# Screening crystals that contain zinc by minimum direct gap

One candidate at a time, calculations with r2SCAN+D3(BJ) in VASP determine the minimum direct gap until one of 15 crystals that contain zinc gives 0.40 eV within 0.07 eV. The crystal structures come from an earlier relaxation with a different method, PBEsol.

Each candidate comes with a known mean atomic mass, given below.

```json
[
  {"candidate": "Mg2Zn3O5 (Imm2)", "mean atomic mass (u)": 32},
  {"candidate": "MgZnTe2 (Cm)", "mean atomic mass (u)": 86},
  {"candidate": "ZnTe (wurtzite)", "mean atomic mass (u)": 96},
  {"candidate": "ZnCdTe2 (P3m1)", "mean atomic mass (u)": 108},
  {"candidate": "ZnCd5Se4S2 (P3m1)", "mean atomic mass (u)": 84},
  {"candidate": "MgZn2SeS2 (I-4m2)", "mean atomic mass (u)": 50},
  {"candidate": "Zn3CdSe4 (P3m1)", "mean atomic mass (u)": 78},
  {"candidate": "ZnN2O6 (Pa-3)", "mean atomic mass (u)": 21},
  {"candidate": "Zn5SeS4 (I-4m2)", "mean atomic mass (u)": 53},
  {"candidate": "ZnS (P6_3mc)", "mean atomic mass (u)": 49},
  {"candidate": "Zn5Te3Se2 (R3m)", "mean atomic mass (u)": 87},
  {"candidate": "ZnS (wurtzite)", "mean atomic mass (u)": 49},
  {"candidate": "ZnCdHg2Te4 (Pmm2)", "mean atomic mass (u)": 136},
  {"candidate": "ZnGe2SnN4 (Cm)", "mean atomic mass (u)": 48},
  {"candidate": "ZnTe (P6_3mc)", "mean atomic mass (u)": 96}
]
```

The search relies on a trend from earlier results for crystals that contain zinc: where the mean atomic mass is higher, the minimum direct gap is mostly smaller.

The search starts with ZnN2O6, whose minimum direct gap comes out at 3.89 eV.

That is too high, so the next candidate has a higher mean atomic mass: ZnCdHg2Te4, with a mean atomic mass of 136 u. It gives 0.42 eV.

This matches the target of 0.40 eV, and the search ends after two runs.